Objective: identify which of 13 crystals that contain calcium has a density of 3.401 g/cm³, within 0.100 g/cm³. The density is calculated for one candidate at a time with PBEsol in VASP 6.6.1.

The mean atomic mass of each candidate is already known and is listed below.

```
candidate          structure  mean atomic mass (u)
SrCa2SbN              P4/mmm                  60.7
CaZnF4                  Cmmm                  30.2
CaLi4MgSi2               R3m                  18.5
SrCa3O4                Pm-3m                  34.0
Ba4CaO5                 I4/m                  66.9
Ca4I5Br3                  Cm                  86.2
CaCN2                   R-3m                  20.0
CaYSbS                P4/mmm                  70.7
RbCaF3      cubic perovskite                  36.5
CaZnHgS3                P3m1                  67.0
CaSiAsP           I2_12_12_1                  43.5
CaTl2Si2                P4mm                 101.0
CaAlCd                 P-62m                  59.8
```

The choice is guided by earlier results for crystals that contain calcium: in these, the density is mostly higher where the mean atomic mass is higher. Run 1, Ba4CaO5: 5.782 g/cm³. The value is too high. CaLi4MgSi2, with its lower mean atomic mass of 18.5 u, is calculated next and yields 1.686 g/cm³. Joining the last two results by a straight line gives a mean atomic mass of about 38.8 u for the target. The closest candidate left is RbCaF3, at 36.5 u, which yields 3.460 g/cm³. The value lies within the tolerance around the target of 3.401 g/cm³, so this crystal is the one sought.